# Progress on a search of crystals that contain hafnium by band gap

Among 13 crystals that contain hafnium, we want one with a band gap of 0.354 eV, accepting a deviation of up to 0.080 eV. The candidates are run one by one with vdW-DF-C09 in SIESTA. The crystal structures were relaxed beforehand with PBE+D3(BJ), a different method from the one used for these values. The following table lists the mean atomic mass of each candidate, known before the search.

| candidate | structure | mean atomic mass (u) |
|---|---|---|
| HfTe2 | P6_3mc | 144.6 |
| HfNCl | R-3m | 76.0 |
| HfMoS4 | P-6m2 | 67.1 |
| HfMoSe4 | P-3m1 | 98.4 |
| HfSnSe4 | C2/m | 102.2 |
| Hf2TiTe3Se3 | Cm | 113.8 |
| HfTe2 | CdI2 type | 144.6 |
| ZrHfCl8 | P2 | 55.3 |
| ZrHf3Se2S6 | Cm | 81.4 |
| ZrHf3S8 | C2/m | 73.6 |
| Zr2Hf3S10 | C2/m | 69.2 |
| HfPt2Se5S | Cm | 110.6 |
| Hf2SeS3 | P3m1 | 88.7 |

We let earlier results guide the search. For crystals that contain hafnium, those with a higher mean atomic mass have mostly shown a smaller band gap.

1. The search begins with HfPt2Se5S, with a band gap of 0.153 eV.
2. The target lies higher, so we went to a crystal with a lower mean atomic mass: HfSnSe4, at 102.2 u, which gives 0.299 eV.

With this value inside the tolerance, the search is complete and this crystal is the answer.